The maximum atomic spin moment is to be 0.67 μB, within 0.05 μB, for one of 8 films that contain platinum. Candidates are calculated singly with PBEsol, using SIESTA 5.4.2. For reference, earlier calculations provide the mean nearest-neighbour distance of every candidate:

```
candidate                       film  mean nearest-neighbour distance (Å)
Ni2Pt(110)    7 Å, Pt at the surface                               2.4443
NiPt(110)     8 Å, Pt at the surface                               2.5482
CoPt(110)     8 Å, Co at the surface                               2.5328
CoNiPt2(110)  8 Å, Ni at the surface                               2.5535
CoPt2Mo(110)  8 Å, Mo at the surface                               2.5826
MnCoPt2(110)  8 Å, Mn at the surface                               2.6100
Ni2CuPt(110)  8 Å, Cu at the surface                               2.4641
Ni2AuPt(110)  8 Å, Au at the surface                               2.5472
```

We are guided by earlier results for films that contain platinum: where the mean nearest-neighbour distance is larger, the maximum atomic spin moment is mostly larger as well. We begin with CoPt(110), which gives 2.00 μB. Since the value exceeds the target, we choose a smaller mean nearest-neighbour distance: Ni2CuPt(110) (2.4641 Å), which gives 0.69 μB. The result agrees with the target of 0.67 μB within the tolerance, so this is the crystal sought.